## Dependence of the volume per atom of Zr2Nb3N5 (R-3m) on the pressure

Calculations with r2SCAN, performed in the unnamed plane-wave code, are used to find the pressure at which Zr2Nb3N5 (R-3m) has a volume per atom of 11.234 Å³, allowing a deviation of 0.008 Å³. Calculations are available only at the settings 0, 1.5, 3 and 4.5 GPa.

A first calculation at 3 GPa gives a value of 11.124 Å³. It is established that pressure lowers the volume per atom. Since the value so far is too low, the search moved to 0 GPa, where the calculation gave 11.234 Å³. That result is within the tolerance, and the search is complete after two runs.